## Searching crystals of two elements for a target band gap

This entry identifies which of 11 crystals of two elements has a band gap of 6.734 eV, within 0.300 eV. It calculates the band gap for one candidate at a time with mBJ in VASP. Before these calculations, a relaxation with LDA fixed the crystal structures. For every candidate, the mean atomic mass is already known and appears in the table.

```
candidate,mean atomic mass (u)
CdSe (zinc blende),95.69
Al2O3 (C2/m),20.39
GeO2 (rutile),34.88
InAs (Pa-3),94.87
HfO2 (P4_2/nmc),70.16
SiGe9 (Cm),68.18
SiO2 (rutile),20.03
SnO2 (P3_221),50.24
GeO2 (P3_221),34.88
ZrO2 (P4_2/nmc),41.07
GaAs (Pa-3),72.32
```

The search relies on a trend from earlier results for crystals of two elements: where the mean atomic mass is higher, the band gap is mostly smaller.

The first result, for SiO2, is 7.107 eV. That is too high, so the next candidate has a higher mean atomic mass: Al2O3, with a mean atomic mass of 20.39 u. It gives 6.724 eV. The search ends with Al2O3, which gives 6.724 eV and so meets the target of 6.734 eV. It took two runs.